**Setting the minimum direct gap of BaCu2O2 (I4_1/amd) through the strain along [001] under uniaxial stress**

I looked for the strain along [001] under uniaxial stress at which the minimum direct gap of BaCu2O2 (I4_1/amd) reaches 1.602 eV, within 0.010 eV, by calculating it with AM05 in VASP. I took the geometries from a prior relaxation with HSE06. Only 0, +1, +2 and +3 % can be used as settings.

I started at 0 %, which gives 1.394 eV. The value from the first run, taken at an end of the range, was too low. The settings left to try all lie on the same side of it. Of these, +2 % is next, with a result of 1.567 eV. Since the last step did not go far enough, I moved on to +3 % and obtained 1.609 eV. This falls within the tolerance, which ends the search after three runs. Interpolated between the calculated points, the setting for exactly 1.602 eV is roughly +2.83 %.

The table below lists all runs described above, in the order in which I carried them out.

| strain (%) | minimum direct gap (eV) |
|---|---|
| 0 | 1.394 |
| 2 | 1.567 |
| 3 | 1.609 |